At what pressure does the Grüneisen parameter of TiAl3 (I4/mmm) reach 1.49, within 0.02? Calculations with PET-OMAD-S in UPET 0.3.1 answer this. No setting other than 0, 1.5, 3 and 6 GPa is open for a run.

The search starts at 0 GPa. The result there is 1.71. The search began at the end of the range. That first value was too high. So the remaining settings all lie on one side. Next comes 1.5 GPa, which gives 1.66. A linear estimate from the last two runs puts the target near 6.6 GPa. The run is made at 6 GPa, the closest available setting. The result is 1.34. A straight line through the last two runs reaches the target at about 3.9 GPa. The nearest available setting is 3 GPa. It gives 1.48. This is within the tolerance of the target. The search ends.